### Target shear modulus within crystals of space group Pm that contain nitrogen

We want a crystal with a shear modulus of 58 GPa, within 4 GPa, from a list of 14 crystals of space group Pm that contain nitrogen. Method: PET-OMat-S, program: UPET, one candidate per run. The table below gives the formation energy of each candidate, taken from earlier calculations.

| candidate | formation energy (eV/atom) |
|---|---|
| Y2ScIn5N8 | -0.520 |
| YAlIn2N4 | -0.620 |
| YScGa2N4 | -0.998 |
| Zr2TaNbC2N2 | -1.133 |
| HfSi2GeSn2N8 | -0.490 |
| Sc4AlInN6 | -1.404 |
| TaNb3P3N | -0.857 |
| Zn6WTeN8 | -0.050 |
| In8As3N5 | 0.082 |
| ZrHf3Nb2C3N3 | -1.278 |
| MgScGaSnN4 | -0.695 |
| Al3InP2N2 | -0.586 |
| Si5GeP2N6 | -0.599 |
| YAl2InN4 | -1.009 |

Earlier results for crystals of space group Pm that contain nitrogen show that those with a higher formation energy mostly have a lower shear modulus, which helps pick the next candidate.

YAlIn2N4 goes first and gives 51 GPa. Too low, so we chose MgScGaSnN4, with a lower formation energy of -0.695 eV/atom. It gives 59 GPa. So this crystal is the one the search was after. Done after two runs.